Lattice parameter c of ScZnInO4 (R3m) tuned by pressure

Calculations with PBEsol in VASP were used to find the pressure that brought the lattice parameter c of ScZnInO4 (R3m) to 26.1137 Å, within 0.0300 Å. Settings available for the runs: 0, 2, 4 and 8 GPa. Nothing in between could be run.

Run 1 was made at 2 GPa and gave 26.2773 Å. The value so far was too high. Since pressure usually shortens the lattice parameters, the next run used 4 GPa, on the side this pointed to, and gave 26.1336 Å. The result lay within the tolerance, so the search stopped there.